## A crystal with a chosen density among crystals of space group Cm that contain nitrogen

Among 10 crystals of space group Cm that contain nitrogen, one with a density of 5.7 g/cm³ is sought. The tolerance is 0.1 g/cm³. Candidates are calculated one after the other with SevenNet-0 in SevenNet. Each candidate's mean atomic mass is given in the following table.

| candidate | mean atomic mass (u) |
|---|---|
| Y2Al3BN6 | 29 |
| YScAl3N5 | 28 |
| Ga7As2P3N2 | 54 |
| In7As2P3N2 | 77 |
| Sc3AlIn2N6 | 40 |
| InAlN2 | 42 |
| Ta2NbN3 | 83 |
| Al5InN6 | 28 |
| YSc4Al2N7 | 30 |
| YSc2In2N5 | 48 |

Earlier results for crystals of space group Cm that contain nitrogen show a trend. Those with a higher mean atomic mass mostly have a higher density. This guides the choice. The rule applies only to crystals of space group Cm that contain nitrogen. First candidate: YScAl3N5. The calculation gives 4.4 g/cm³. The result is below the target. So a crystal with a higher mean atomic mass comes next: Sc3AlIn2N6, at 40 u. It yields 5.7 g/cm³. The match is found. The search ends here, after two runs.